Our aim was to find a candidate among 10 crystals that contain erbium with a volume per atom within 0.80 Å³ of 10.95 Å³. The calculations were done one crystal at a time in SevenNet with SevenNet-0. The table below lists the mean atomic mass of each candidate, which we already know.

\begin{tabular}{lr}
\hline
candidate & mean atomic mass (u) \\
\hline
ErAs (zinc blende) & 121 \\
ErAlP2O8 (I-4m2) & 32 \\
ErTaC2 (R-3m) & 93 \\
ErTaS2O2 (R-3m) & 74 \\
ErScP2O8 (I-4m2) & 34 \\
ErAl2 (cubic Laves) & 74 \\
ErBi (rock salt) & 188 \\
ErAuSn (half-Heusler) & 161 \\
ErAs (rock salt) & 121 \\
ErMnCoSi2 (I-4m2) & 67 \\
\hline
\end{tabular}

For crystals that contain erbium, a higher mean atomic mass usually goes along with a larger volume per atom, based on earlier results. This helped us choose the next candidate.

The first candidate is ErAs (rock salt), and its volume per atom comes out as 24.05 Å³. Since this is too high, the next candidate should have a lower mean atomic mass. We chose ErScP2O8 (34 u) and got 11.42 Å³. Since this is within the tolerance of the target, we can stop here.